To find where the density of SiC (P3m1) comes to 3.253 g/cm³, within 0.007 g/cm³, we vary the strain along [11-20] under uniaxial stress and calculate each setting with HISS in the unnamed code. Each candidate setting must come from this list: -3, -1.5, 0, +1.5 and +3 %.

The first run, at 0 %, gives 3.285 g/cm³. The current value is too high. It is known that stretching a crystal usually lowers its density, so the search shifts to +3 % and finds 3.217 g/cm³. Drawing a straight line through the two latest points puts the target near +1.4 %. At +1.5 %, the nearest setting we can use, the value is 3.250 g/cm³. That meets the target of 3.253 g/cm³ within the tolerance, so no further runs are needed.

Here are all the runs, in the order they were made.

```json
[
  {"strain (%)": 0, "density (g/cm³)": 3.285},
  {"strain (%)": 3, "density (g/cm³)": 3.217},
  {"strain (%)": 1.5, "density (g/cm³)": 3.250}
]
```